At which pressure does the volume per atom of ScGaN2 (P3m1) reach 12.42 Å³, within 0.05 Å³? We answer this with PBEsol calculations in VASP 6.6.1. Only a fixed set of settings can be used. These are 0, 5, 10 and 15 GPa.

The first run, at 0 GPa, gives 12.79 Å³.

With the value too high, and knowing that pressure lowers the volume per atom, we choose 5 GPa. This run gives 12.40 Å³.

The value matches 12.42 Å³ within the tolerance, and no further run is needed.

An interpolation between the runs puts exactly 12.42 Å³ at about 4.74 GPa.